Search among 10 crystals of space group R3m for one with a volume per atom of 16.8 Å³, with a tolerance of 0.5 Å³. The volume per atom of each candidate is calculated in turn, with PBE in the unnamed plane-wave code.

Candidates and their known mean atomic mass:

```
candidate    mean atomic mass (u)
GaInSbP                        84
Al5P3N2                        26
K4ZnSbAs                       60
EuCdTeS                       106
Na2Nb2Te3O3                    66
Cu3AgSO                        58
ScSb3Te2Se                    106
ZrHf2SnSe8                    100
GaBP2                          36
TiCoRu3Si10                    46
```

Within crystals of space group R3m, earlier results mostly pair a higher mean atomic mass with a larger volume per atom. The selection follows this. First candidate: GaBP2, with a volume per atom of 16.1 Å³. The result lies below the target, so the search moves to a higher mean atomic mass. TiCoRu3Si10, at 46 u, gives 15.0 Å³. The result for TiCoRu3Si10 moved away from the target, against the rule of thumb, so mean atomic mass is not all that counts. The search goes on. With the value too low, Cu3AgSO comes next for its higher mean atomic mass of 58 u, and it gives 17.2 Å³. Found it. This crystal meets the tolerance after three runs.